**Selecting from crystals that contain fluorine by volume per atom**

Which of 10 crystals that contain fluorine has a volume per atom of 11.0 Å³, within 0.5 Å³? We calculated the volume per atom with PBE+D3(BJ) in the unnamed plane-wave code, one candidate at a time.

The table lists the mean atomic mass of each candidate, which was already known.

\begin{tabular}{lrr}
\hline
candidate & structure & mean atomic mass (u) \\
\hline
Na2AgAsF6 & Fm-3m & 34.3 \\
MgF2 & Pa-3 & 20.8 \\
Y2CF2 & P-3m1 & 45.6 \\
Na2AgAsF6 & I4mm & 34.3 \\
KF & rock salt & 29.0 \\
BaZnSbF & P4/nmm & 85.9 \\
BaMgSbF & P4/nmm & 75.6 \\
BaF2 & fluorite & 58.4 \\
Li2SnF3 & P3m1 & 31.6 \\
PF2 & P6/mmm & 23.0 \\
\hline
\end{tabular}

Earlier results for crystals that contain fluorine show that those with a higher mean atomic mass mostly have a larger volume per atom. We used this to guide the choice.

The first candidate is MgF2. Its volume per atom is 10.3 Å³. The value is too low. The next candidate, KF, has a higher mean atomic mass of 29.0 u and gives 19.1 Å³. A straight line through the last two results puts the target at a mean atomic mass of about 21.5 u. Of the remaining candidates, PF2 comes nearest (23.0 u). It gives 11.3 Å³. It is therefore the crystal we were looking for. The search took three runs.